Finding a crystal with a given formation energy among crystals of space group I-42m

This section identifies which of 15 crystals of space group I-42m has a formation energy of −1.214 eV/atom, within 0.100 eV/atom. We calculated candidates one by one with r2SCAN in VASP 6.6.1.

The candidates and their volume per atom, taken from earlier calculations, are given below.

```
candidate,volume per atom (Å³)
Ag3PTe4,30.5
ScTi2AgO6,10.8
CaHf2PbO6,13.3
Ca2InAgSe4,31.7
AlInTl2Se4,27.8
Cu3BiS4,20.2
Cu2SiO4,11.4
MgGa2Se4,25.3
Cu2HgSiSe4,22.6
MgAu2GeSe4,25.5
Cu3SbTe4,27.9
Hg4Te3Se,34.0
Al3Co4SiGe4,14.3
KAg2AsO4,15.3
HfSn3Se8,25.8
```

We guided the choice by a trend seen in earlier results for crystals of space group I-42m. Those with a larger volume per atom mostly show a higher formation energy.

The first candidate is CaHf2PbO6. Its formation energy is −3.269 eV/atom. The result falls short of the target. Ag3PTe4, with its larger volume per atom of 30.5 Å³, gives 0.002 eV/atom. A straight line through the last two results points to a volume per atom near 24.1 Å³. The nearest candidate left is MgGa2Se4 (25.3 Å³), and it gives −0.919 eV/atom. A straight line through the last two results puts the target at a volume per atom of about 23.6 Å³. Of the remaining candidates, Cu2HgSiSe4 comes nearest (22.6 Å³). It gives −0.355 eV/atom. For Cu2HgSiSe4, the value went the wrong way. The volume per atom alone does not decide the result. To lower the result, we chose KAg2AsO4, whose volume per atom is smaller (15.3 Å³). This gives −1.171 eV/atom. The target is met by KAg2AsO4, at −1.171 eV/atom.